## Which biaxial strain in the (11-20) plane gives Zn3Cd2S5 (R3m) the wanted density

Runs with WC in SIESTA determine at which biaxial strain in the (11-20) plane the density of Zn3Cd2S5 (R3m) equals 4.638 g/cm³, within 0.006 g/cm³. Our setup supports runs at -3, -2, -1 and 0 % only.

A first run at 0 % returns 4.551 g/cm³.

The current result is too low, and stretching a crystal usually lowers its density. The next run therefore uses −2 % and yields 4.634 g/cm³.

The result matches the target of 4.638 g/cm³ within the tolerance, and the search stops after two runs.